Adjusting the share of In replaced by Ga to bring In2AsP (P3m1) to a target mean nearest-neighbour distance

Search for the share of In replaced by Ga that brings the mean nearest-neighbour distance of In2AsP (P3m1) to 2.54 Å, within 0.01 Å, using PBE calculations in the unnamed plane-wave code. Calculations are limited to the settings 0, 16.7, 66.7, 83.3 and 100 %.

The first calculation, at 66.7 %, comes out at 2.45 Å. Too low so far, and one run does not show which way to move. Second run at 0 %: 2.61 Å.

From a linear estimate the target lies at about 29 %. The run at 16.7 %, as near as is available, gives 2.54 Å. Inside the tolerance, so search finished. Total: three runs.